The question is which strain along [001] under uniaxial stress brings the volume per atom of CaAgO2 (Cmme) to 13.000 Å³, within 0.020 Å³. It is answered with PBEsol in VASP 6.6.1. The data set covers -2.4, -1.2, 0, +1.2 and +2.4 % and no other settings.

The first run, at 0 %, gives 13.086 Å³.

The last value was too high. It is known that stretching a crystal usually gives it more volume. The next run therefore uses -1.2 %, and the result is 13.009 Å³.

The result is within the tolerance, so no further run is needed.